The task is to pick, from 15 films with (010) faces, one with an ionisation energy of 7.65 eV, allowing 0.10 eV either way. The ionisation energy of each candidate is calculated with HSE06@PBE in GPAW 26.7.0, one at a time. Keep in mind that a different method, r2SCAN, was used to relax the crystal structures before these calculations were done.

Earlier calculations already give the band gap of each candidate, as listed in the following table.

| candidate | crystal structure | film | band gap (eV) |
|---|---|---|---|
| Na3PN2O6(010) | Imm2 | 15.7 Å | 4.2 |
| KSeCN(010) | Pbcm | 6.7 Å | 4.7 |
| GeSnN2(010) | Ima2 | 7.7 Å | 1.9 |
| Li3Al2GaO6(010) | C2/m | 8.5 Å | 5.1 |
| HgP4(010) | P2_1/c | 7.8 Å | 1.0 |
| HfO2(010) | P2_1/c | 10.3 Å | 3.3 |
| ZrSiGe2O8(010) | Cmmm | 9.6 Å | 3.8 |
| GeSnTe2(010) | Cm | 12.9 Å | 1.0 |
| PbF2(010) | Pnma | 9.6 Å | 5.5 |
| ZnCdHgTe3(010) | Imm2 | 4.5 Å | 2.3 |
| Zn5HgTe6(010) | Cm | 19.5 Å | 1.9 |
| LiBO2(010) | P2_1/c | 6.6 Å | 6.8 |
| Cd4TeSeS2(010) | Cm | 4.3 Å | 3.1 |
| Cd2HgTe2S(010) | Imm2 | 6.7 Å | 1.5 |
| TaNbO5(010) | P2_1/m | 7.7 Å | 4.4 |

Among films with (010) faces, earlier results show that the ionisation energy is mostly higher when the band gap is larger. This guided which candidate we tried.

We start with Zn5HgTe6(010). Its ionisation energy is 5.49 eV. The result is below the target. Following the rule of thumb, we turn to a larger band gap and try Li3Al2GaO6(010) (5.1 eV), which gives 7.34 eV. A straight line through the last two results puts the target at a band gap of about 5.6 eV. Of the candidates left, PbF2(010) comes nearest, with 5.5 eV, and it gives 7.14 eV. The result for PbF2(010) does not fit the rule of thumb, since it lies further from the target than before. More than the band gap must play a part, so we keep searching. Since we are below the target, we look for a larger band gap. For LiBO2(010) it is 6.8 eV, and the result is 7.72 eV. This crystal is therefore the one we set out to find, with 7.65 eV as the target, and no further candidates needed checking.